## Matching the density of B5P3N2 (Imm2) to a target through the biaxial strain in the (010) plane

We searched for the biaxial strain in the (010) plane that brings the density of B5P3N2 (Imm2) to 3.113 g/cm³ within 0.010 g/cm³, using PBE in GPAW 26.7.0. Runs are available only at 0, +1, +2 and +3 %.

First result: 3.027 g/cm³, at +2 %. With the value too low and given that stretching a crystal usually lowers its density, the search continues at 0 %: 3.134 g/cm³. As the target falls between the results for 0 % and +2 %, the run at +1 % is next, with 3.080 g/cm³. The search ends without a match. The target, 3.113 g/cm³, lies between the results for the neighbouring settings 0 % and +1 %, yet both miss it by more than the tolerance. 0 % comes closest, at 3.134 g/cm³. Linear interpolation puts the target near +0.4 %.